Out of 8 films that contain calcium, we want the one with an ionisation energy of 5.4 eV within 0.1 eV. The ionisation energy comes from PBE0@PBE calculations in GPAW 26.7.0, done candidate by candidate. The crystal structures were relaxed beforehand with r2SCAN, not with the method used for these values. Earlier calculations give the band gap for each candidate, as listed below.

```
candidate,crystal structure,film,band gap (eV)
CsCaBr3(10-10),P6_3/mmc,13.4 Å,6.58
CaSO4(100),Cmcm,10.5 Å,8.24
CaC2(010),C2/c,8.2 Å,4.27
Ca2PI(11-20),R-3m,17.2 Å,3.01
CaGaGeH(11-20),P3m1,6.2 Å,1.41
CaCd2P2(11-20),P-3m1,4.3 Å,2.43
CaCd2C3N6(010),C2/m,16.0 Å,4.42
CaSe(110),rock salt,12.5 Å,3.67
```

A useful guide for films that contain calcium: in earlier results, a larger band gap mostly came with a higher ionisation energy. We choose candidates with this in mind.

1. We start with CsCaBr3(10-10), which gives 7.3 eV.
2. That is too high, so next we take a crystal with a smaller band gap: CaSe(110), whose band gap is 3.67 eV. It gives 5.4 eV.

This is within the tolerance, so the search ends with this crystal after two runs.